# Which value of the share of Si replaced by Ge gives Si3N4 (P6_3/m) the required lattice parameter c

The task: find the share of Si replaced by Ge at which Si3N4 (P6_3/m) has a lattice parameter c of 2.96 Å, give or take 0.01 Å. Each trial is a revPBE+D3(BJ) calculation run in CP2K. For this exercise, a calculation can be done at 0, 33.3, 50, 83.3 and 100 %, but not in between or beyond these values.

The first run, at 83.3 %, gives 3.06 Å. Too high so far. To see which way the value moves, we make a second run at 33.3 %, which gives 2.96 Å. This is within the tolerance, so the search ends here.